# Strain along [001] under uniaxial stress and the mean nearest-neighbour distance of HgSnTeSe (Pmm2)

At which strain along [001] under uniaxial stress does the mean nearest-neighbour distance of HgSnTeSe (Pmm2) come to 2.8515 Å, within 0.0006 Å? The question is addressed by calculations with r2SCAN, carried out in GPAW 26.7.0. Calculations are available only at -3, -2, -1 and 0 %, so the question can be answered only for these settings.

For the first run, at 0 %, the value obtained is 2.8425 Å. Because the opening run at the extreme end of the range already produced a value below the target, the search could move in one direction only. At -2 % the result was 2.8512 Å. That value is acceptable, and the search is complete.